Using PBEsol in VASP, I searched for the biaxial strain in the (001) plane at which Sc5InN6 (P2/m) has a volume per atom of 11.86 Å³, within 0.02 Å³. Calculations are possible at 0, +0.8, +1.6 and +2.4 % only, and at no other setting.

I started at +1.6 %, which gives 11.71 Å³. So far the value is too low. Since stretching a crystal usually gives it more volume, I moved to +2.4 %, which gives 11.85 Å³. That result lies close enough to the target of 11.86 Å³, and the search stops after two runs.